This section locates the strain along [001] under uniaxial stress at which the calculated mean nearest-neighbour distance of Ba2ZrTiO6 (P4/mmm) equals 2.1704 Å, within 0.0005 Å. All runs use PBEsol in VASP 6.6.1. The accessible settings are restricted to -1, -0.5, 0, +0.5 and +1 %.

At 0 %, the initial calculation yields 2.1749 Å.

The value obtained so far is too high. It is known that stretching a crystal usually moves its atoms apart, so the search moves to -1 % and obtains 2.1701 Å.

The result is close enough to the target of 2.1704 Å, so no further runs are needed.